**Screening point defects in crystals that contain gallium for a specified change in volume per atom**

A crystal with a change in volume per atom of 3.51 %, within 0.20 %, was sought among 9 point defects in crystals that contain gallium. The change in volume per atom was calculated for one candidate after another with PBE+D3 in GPAW. For each candidate the distance to the site's neighbours was known beforehand from earlier calculations, as shown in the following table.

```
candidate  crystal structure                      defect  mean distance to neighbours (Å)
GaP              zinc blende  Pb-doped, cell of 32 atoms                           2.6600
Ga4AsP3                 R-3m  Si-doped, cell of 32 atoms                           2.3880
GaAlN2                  R-3m                     12.5% C                           2.0932
Ga2SeS                   R3m                    12.5% Cd                           2.5340
Ga2AsP                 P-4m2   S-doped, cell of 32 atoms                           2.4901
Ga3InS4                 P3m1                      25% Cl                           2.6184
AlGa2N3                 P3m1   S-doped, cell of 24 atoms                           2.3009
GaAlP2                   R3m                      25% Ge                           2.4222
Al2GaInN4                 Pm                       25% C                           2.0513
```

Earlier results for point defects in crystals that contain gallium show that those with a larger distance to the site's neighbours mostly have a smaller change in volume per atom, and this was used to guide the choice of candidates.

For Ga3InS4 with 25% Cl, the first candidate, the change in volume per atom came out as -0.77 %. Too low, so the search moved to a smaller distance to the site's neighbours, choosing GaAlN2 with 12.5% C at 2.0932 Å. It gave 1.83 %. To bring the result up, Al2GaInN4 with 25% C was taken next, as its distance to the site's neighbours of 2.0513 Å is smaller. It gave 3.72 %. The search has been stopped without a match. From the results so far and the rule that guided the search, the wanted crystal should have a distance to the site's neighbours between 2.0513 Å and 2.0932 Å, but none of the untried candidates falls in that range. The closest result was that of Al2GaInN4 with 25% C, with 3.72 %.